Here's a search through 11 crystals that contain germanium for a mean nearest-neighbour distance of 2.099 Å (tolerance 0.020 Å). Each mean nearest-neighbour distance is a PBEsol calculation in GPAW 26.7.0, done one candidate at a time.

For each candidate, the mean atomic mass is already available:

```
candidate,structure,mean atomic mass (u)
Mn2SiGe,P2_1,52.65
Sc2GeTe4,Cmme,96.13
SiGe3,P-6m2,61.49
ZrGeO4,R-3m,37.98
Ti2SiGe,Pmn2_1,49.11
Cu2GeSe4,I-42m,73.66
Li4GeO4,Cmcm,18.27
Ge3PbSe8,Cmmm,88.07
VAl2Ge,P4/mmm,44.38
Ti2SiGe,Pmma,49.11
ScAgGe,P-62m,75.15
```

Looking at earlier results for crystals that contain germanium, those with a higher mean atomic mass tend to have a larger mean nearest-neighbour distance. I used that to pick candidates.

1. The first candidate is Li4GeO4, and its mean nearest-neighbour distance comes out at 1.863 Å.
2. Since the result is below the target, I picked a crystal with a higher mean atomic mass, ZrGeO4 with 37.98 u, and got 2.111 Å.

It's within the tolerance, so this is the one. Total: two runs.